### Selection of a crystal from crystals of space group R-3m by its band gap

Which of 14 crystals of space group R-3m has a band gap of 1.51 eV, within 0.20 eV? This was determined by calculating the band gap of one candidate at a time in GPAW with r2SCAN+D3(BJ). Prior to these calculations, the geometries were relaxed using another method, PBEsol. The following table lists the mean atomic mass of the candidates, which is known beforehand.

```
candidate  mean atomic mass (u)
LiAlO2                       16
AlCuO2                       31
Sb                          122
AgBiS2                       95
SrSi2                        48
NaP3                         29
Bi                          209
NaCu3O2                      41
NaInS2                       50
GeC                          42
NaAs3                        62
NaN3                         16
AlCu                         45
Li3Ga2                       32
```

Since earlier results for crystals of space group R-3m show that a smaller band gap is mostly found together with a higher mean atomic mass, the candidates were chosen accordingly.

The first candidate is Bi, for which a band gap of 0.00 eV is obtained. To bring the result up, Sb was tried, having a lower mean atomic mass of 122 u. It gives 0.00 eV. The value is too low. A candidate with a lower mean atomic mass, AgBiS2 at 95 u, was calculated next and yields 0.67 eV. A linear estimate from the last two results places the target near a mean atomic mass of 61 u. The closest remaining candidate is NaAs3, at 62 u, which gives 0.00 eV. For NaAs3, the result went the wrong way despite its mean atomic mass. Other factors besides mean atomic mass clearly play a part, so further candidates are calculated. To bring the result up, AlCuO2 was tried, having a lower mean atomic mass of 31 u. It gives 2.28 eV. From a straight line through the two most recent results, a mean atomic mass of about 41 u is expected to meet the target. NaCu3O2, with 41 u, is nearest among those left and yields 1.54 eV. NaCu3O2 meets the target with 1.54 eV, after six runs.